At which strain along [100] under uniaxial stress does the minimum direct gap of Ba3Ti2SnO9 (Cmmm) come to 2.790 eV, within 0.003 eV? The following runs with r2SCAN+D3(BJ)-ATM in the unnamed plane-wave code settle this. Runs are limited to -2.4, -1.2, 0, +1.2 and +2.4 %, and no other setting can be chosen.

The search begins with a run at 0 %, which gives 2.769 eV. This is below the target, and one run does not show which way to go, so a second run is made at −1.2 %. It gives 2.790 eV. That is close enough to 2.790 eV to fall within the tolerance, and the search stops after two runs.